Problem: which of 11 crystals with the cubic perovskite structure has a shear modulus of 22 GPa, within 1 GPa? We calculate the shear modulus one candidate at a time, with PET-MAD-S 1.6 in UPET 0.3.1. Earlier calculations give the formation energy of each candidate. The table below lists these values.

| candidate | formation energy (eV/atom) |
|---|---|
| CsScCl3 | -2.2426 |
| CsScBr3 | -1.9593 |
| BaCuF3 | -2.8424 |
| RbMgF3 | -3.5665 |
| CsSrF3 | -3.7070 |
| LiPbH3 | 0.1901 |
| CsMgF3 | -3.4771 |
| NaMgF3 | -3.4886 |
| KMgF3 | -3.6049 |
| CsZnF3 | -2.7742 |
| CsHgF3 | -2.2258 |

We can use a trend found in earlier results for crystals with the cubic perovskite structure. In these crystals, the shear modulus is mostly lower where the formation energy is higher. That guides our choice.

A first calculation for KMgF3 yields a shear modulus of 53 GPa. We are above the target. We therefore move to a higher formation energy. The candidate CsScBr3 has -1.9593 eV/atom and gives 16 GPa. A straight line through the last two results puts the target at a formation energy of about -2.2262 eV/atom. Of the remaining crystals, CsHgF3 comes nearest, with -2.2258 eV/atom. It gives 18 GPa. From the last two points, a straight line predicts a formation energy of roughly -2.7588 eV/atom. The nearest remaining crystal is CsZnF3, with -2.7742 eV/atom. It yields 35 GPa. A linear estimate from the last two results suggests a formation energy of about -2.3548 eV/atom. Among those left, CsScCl3 is nearest, at -2.2426 eV/atom. Its result is 21 GPa. That is close enough to 22 GPa. This crystal is our answer.